The question for Ta2Nb2AsP3 (Cm) is at which biaxial strain in the (010) plane its strain normal to the plane reaches 0.9 %, within 0.2 %. We answer it with PBEsol calculations in Quantum ESPRESSO 7.5. The calculations can be done at -2.4, -1.2, +1.2 and +2.4 % and at no other settings.

The search begins at -2.4 %, with a result of 2.1 %. Our current value was too high. Physics helps here: a crystal that is stretched in a plane usually gets thinner across it. That fixes the side of the next setting, -1.2 %, and the run there gave 1.0 %. The value is within the tolerance, and we stopped the search at this point, after two runs in total.